Which of 12 single layers that contain sulfur has an electron affinity of 4.22 eV, within 0.05 eV? To answer this, LAK calculations are run in VASP 6.6.1 on one candidate after another. Before these calculations, the structures were relaxed with a different method, PBE+D3(BJ). The band gap of each candidate, known from earlier calculations, is listed in the table below.

```
candidate	band gap (eV)
SnS2	2.255
HfSeS	1.267
PtS2	2.215
InS	2.603
In2SeS	2.264
ZrHf2S6	1.735
ZrHfSe2S2	1.115
WS2	2.137
WMoS4	1.971
HfS2	1.817
TiSn4S10	1.243
MoS2	1.947
```

The choice was guided by a trend seen in earlier results for single layers that contain sulfur, namely that a larger band gap mostly comes with a smaller electron affinity.

The first candidate is HfS2, and its electron affinity comes out as 5.01 eV. With the result too high, In2SeS is chosen next for its larger band gap of 2.264 eV. It gives 3.59 eV. A straight line through the last two results puts the target at a band gap of about 2.066 eV. Of the remaining candidates, WS2 comes nearest, with 2.137 eV, and it gives 3.75 eV. This is too low, so a crystal with a smaller band gap is tried next: MoS2, whose band gap is 1.947 eV. It gives 4.22 eV. Since this lies within the tolerance, the crystal in question is the one sought, and the search stops after four runs.